The aim is to identify, among 10 crystals of two elements, one with a band gap of 1.536 eV (within 0.100 eV), calculating candidates one after another with PBEsol+SOC in GPAW. All crystal structures were relaxed beforehand with PBEsol. Already available for all candidates is the mean atomic mass, as listed here.

<table>
<tr><th>candidate</th><th>structure</th><th>mean atomic mass (u)</th></tr>
<tr><td>BeTe</td><td>zinc blende</td><td>68</td></tr>
<tr><td>CaF2</td><td>fluorite</td><td>26</td></tr>
<tr><td>BaGe</td><td>Cmcm</td><td>105</td></tr>
<tr><td>InN</td><td>rock salt</td><td>64</td></tr>
<tr><td>BeS</td><td>zinc blende</td><td>21</td></tr>
<tr><td>ZrO2</td><td>rutile</td><td>41</td></tr>
<tr><td>PdTe</td><td>NiAs type</td><td>117</td></tr>
<tr><td>BeSe</td><td>zinc blende</td><td>44</td></tr>
<tr><td>GaSb</td><td>zinc blende</td><td>96</td></tr>
<tr><td>SnTe</td><td>R3m</td><td>123</td></tr>
</table>

Among crystals of two elements, a higher mean atomic mass has mostly gone with a smaller band gap in earlier results, and the choice of candidates follows this trend.

Calculation starts with ZrO2, which gives 3.552 eV. The value lies above the target. The search therefore moves to BeTe, whose mean atomic mass of 68 u is higher, and obtains 1.490 eV. This matches 1.536 eV within the tolerance, and the search ends with this crystal.